For ThRu3Si2 (P6/mmm), which biaxial strain in the (11-20) plane gives a volume per atom of 16.279 Å³, within 0.030 Å³? We answer this with calculations in the unnamed code, using PBEsol. Runs are possible at 0, +1, +2 and +3 % and at no other settings.

Starting at 0 %, we obtain 16.088 Å³. The value so far is too low. Since stretching a crystal usually gives it more volume, the next setting to try is +2 %, which gives 16.453 Å³.

The last two points, joined by a straight line, reach the target at about +1.0 %. The closest available setting, +1 %, gives 16.275 Å³. This is within the tolerance of the target, and the search is complete.